The question is at which biaxial strain in the (001) plane the strain normal to the plane of CdF2 (rutile) reaches 2.465 %, within 0.200 %. I answered it with PET-MAD-S 1.6 calculations in UPET 0.3.1. We can run the calculations at -2.4, -1.2, +1.2 and +2.4 % and at no other setting.

The first run, at +1.2 %, gives -1.201 %. So far the value is too low. The next setting follows from the fact that a crystal that is stretched in a plane usually gets thinner across it, which points to -1.2 %. Its result is 1.227 %. A straight line through the last two runs reaches the target at about -2.4 %. The nearest available setting is -2.4 %, which gives 2.464 %. That meets the target within the tolerance, and the search ends there.